**A target electron affinity among sheets that contain silicon**

We want a crystal with an electron affinity of 3.3 eV, to within 0.1 eV, from a list of 11 sheets that contain silicon. The calculations, with HSE06@PBE in GPAW 26.7.0, go one candidate at a time. The atomic positions and cell shapes come from an earlier relaxation with PBE, a different method from the one used for the values themselves. For each of the candidates, the band gap is known from previous calculations:

| candidate | band gap (eV) |
|---|---|
| MgAu2SiS4 | 2.82 |
| SiPS3 | 2.17 |
| Au2HgSiS4 | 1.82 |
| Zn3SiGe2Cl18 | 3.77 |
| ZnSiCl6 | 5.28 |
| SiGeSn2Se4S4 | 0.99 |
| Zn3Si2GeCl18 | 3.72 |
| Si4Sn2As3P3 | 2.24 |
| SiGeSn2S8 | 1.50 |
| SiGeSn2Se2S6 | 1.20 |
| SiGeSn2Se6S2 | 0.90 |

Earlier results for sheets that contain silicon show that those with a larger band gap mostly have a smaller electron affinity. This trend guides the choice among the candidates.

Starting with Zn3Si2GeCl18, we find an electron affinity of 4.9 eV. To bring the value down toward the target, we take ZnSiCl6, with a larger band gap of 5.28 eV. Its result is 3.3 eV. With this, the target of 3.3 eV is met within the tolerance, and the search among the crystals is over.